Ge11Sn5 (Pm) and its density: a scan of share of Sn replaced by Si

This entry records a search for the share of Sn replaced by Si that brings the density of Ge11Sn5 (Pm) to 5.4 g/cm³, with a tolerance of 0.1 g/cm³. Each run uses r2SCAN in VASP. Runs can be carried out at 0, 40, 60, 80 and 100 %, and nowhere in between.

A first run at 100 % yields 4.5 g/cm³.

With the first result too low at an end of the range, only one side of the settings was left to try. Setting 60 % came next and yielded 4.9 g/cm³.

A straight line through the last two runs reaches the target at about 10 %. The nearest available setting is 0 %, which gives 5.4 g/cm³.

As this is within the tolerance around the target, the search ends.